Calculations in VASP with PBE give the elastic constant C11 of one candidate at a time. The search covers 8 crystals that contain sodium. The target is 61 GPa, within 8 GPa.

Each candidate has a known volume per atom. These values come from earlier calculations and are listed below.

```
candidate  structure  volume per atom (Å³)
Na3As       P6_3/mmc                 25.40
NaTiAgWO6         R3                 11.85
KNaTaNbO6         R3                 12.94
NaAu3Se2       P-3m1                 28.00
Na3LiBr4       P-43m                 33.33
RbNaTa2O6     P4/mmm                 13.03
NaF        rock salt                 12.95
Rb2NaCrF6      Fm-3m                 15.69
```

The choice is guided by earlier results. In crystals that contain sodium, a larger volume per atom mostly comes with a lower elastic constant C11.

We start with NaAu3Se2. The result is 21 GPa. That is too low. So a crystal with a smaller volume per atom comes next: Rb2NaCrF6, whose volume per atom is 15.69 Å³. It gives 70 GPa. Too high. We move to a larger volume per atom and pick Na3As (25.40 Å³). The result is 45 GPa. Summary of the search: three runs in total, and no crystal found. Judging by the results and the guiding rule, the wanted volume per atom lies between 15.69 Å³ and 25.40 Å³. No untried candidate has a value in this interval. Nearest was Rb2NaCrF6, with 70 GPa.